Below, the biaxial strain in the (110) plane is varied for RbF (rock salt) until its mean nearest-neighbour distance lies within 0.004 Å of 2.812 Å. The calculations were done in GPAW 26.7.0 with PBE. Results can be looked up for the settings -3, -2, -1 and 0 %, but not for any intermediate setting.

Starting at -1 %, we obtain 2.842 Å. We know that stretching a crystal usually moves its atoms apart. With the value too high, the next run uses -3 % and gives 2.785 Å. A straight line through the two latest points meets the target at roughly -2.1 %, so the next run is at the nearest available setting, -2 %. It yields 2.814 Å. The result lies within the tolerance, and no further runs are needed.